Finding a suitable minimum direct gap among crystals of space group C222

The aim is to find, among 8 crystals of space group C222, a crystal with a minimum direct gap of 2.187 eV, allowing 0.100 eV. Calculations with PBEsol in VASP are done for one candidate after another.

Earlier calculations provide the mean nearest-neighbour distance for all of the candidates, summarised in the table that follows.

<table>
<tr><th>candidate</th><th>mean nearest-neighbour distance (Å)</th></tr>
<tr><td>Sn2CO6</td><td>1.63</td></tr>
<tr><td>MgBe2H6</td><td>1.46</td></tr>
<tr><td>Ti3GeO8</td><td>1.91</td></tr>
<tr><td>Si2CO6</td><td>1.48</td></tr>
<tr><td>ZrTi3O8</td><td>1.94</td></tr>
<tr><td>Cr2MoSi6</td><td>2.46</td></tr>
<tr><td>Ge2CO6</td><td>1.54</td></tr>
<tr><td>Hf2GeO6</td><td>1.83</td></tr>
</table>

The choice of candidates is guided by earlier results for crystals of space group C222, in which a larger mean nearest-neighbour distance usually came with a smaller minimum direct gap.

Starting with MgBe2H6, we obtain a minimum direct gap of 5.243 eV.

Being above the target, this result leads us to ZrTi3O8, which has a larger mean nearest-neighbour distance of 1.94 Å. The calculation returns 2.238 eV.

The search thus ends with this crystal, which matches the target of 2.187 eV within the tolerance. In total it took two runs.